**On the thickness of a film with (110) faces required for a chosen mean nearest-neighbour distance in GaSb (zinc blende)**

The aim is to find the thickness of a film with (110) faces at which GaSb (zinc blende) has a mean nearest-neighbour distance of 2.6780 Å, to within 0.0004 Å. Each run uses PBE in GPAW 26.7.0. No setting other than 4.4, 8.8, 13.2 and 17.6 Å is available for a run.

The first run, at 4.4 Å, gives 2.6421 Å.

A value too low at the extreme setting leaves settings on one side only. Of these, 13.2 Å comes next. Its result is 2.6781 Å. The search ends here, after two runs. The result is within the tolerance.